Task: find which of 13 films with (001) faces had a maximum atomic spin moment of 3.88 μB, within 0.10 μB. The maximum atomic spin moment was calculated with PBE in FLEUR, one candidate at a time.

Known from previous calculations, the density of states near the Fermi level of the candidates was as follows.

| candidate | crystal structure | film | DOS within 0.2 eV of the Fermi level (states/eV per atom) |
|---|---|---|---|
| Ni3Pd2(001) | C2/m | 10.9 Å | 1.56 |
| AlNi2Ru2(001) | – | 7 Å, Ni at the surface | 1.54 |
| FeCo(001) | Imma | 16.1 Å | 0.75 |
| CoRh2(001) | – | 12 Å, Co at the surface | 1.43 |
| CrTe(001) | rock salt | 8.6 Å | 0.37 |
| Ag3Ir2(001) | – | 10 Å, Ir at the surface | 1.10 |
| Fe2Ni(001) | I4/mmm | 22.2 Å | 0.87 |
| Co(001) | fcc | 15.8 Å | 1.17 |
| Mn2As(001) | P4/nmm | 12.6 Å | 1.04 |
| Fe4Ni(001) | I4/mmm | 7.1 Å | 1.29 |
| Fe(001) | bcc | 17.0 Å | 1.07 |
| GdN(001) | – | 10 Å, Gd at the surface | 0.02 |
| Mn2Fe2Ni(001) | – | 7 Å, Mn at the surface | 0.87 |

Guide for the choice: in earlier results for films with (001) faces, those with a higher density of states near the Fermi level mostly had a smaller maximum atomic spin moment.

The first crystal calculated was Fe4Ni(001), with a result of 2.89 μB.

Since the value was too low, the next candidate needed a lower density of states near the Fermi level. Mn2As(001), at 1.04 states/eV per atom, was run and gave 3.33 μB.

The last two results, joined by a straight line, placed the target near a density of states near the Fermi level of 0.73 states/eV per atom. The nearest candidate left, FeCo(001) at 0.75 states/eV per atom, was run next and gave 2.89 μB.

Contrary to the guide, FeCo(001) gave a result further from the target, which showed that the density of states near the Fermi level was not all that counted. Search continued. To bring the value up toward the target, a lower density of states near the Fermi level was tried: CrTe(001), at 0.37 states/eV per atom, which gave 3.84 μB.

Its result lay within the tolerance, so this was the crystal looked for. The search ended after four runs.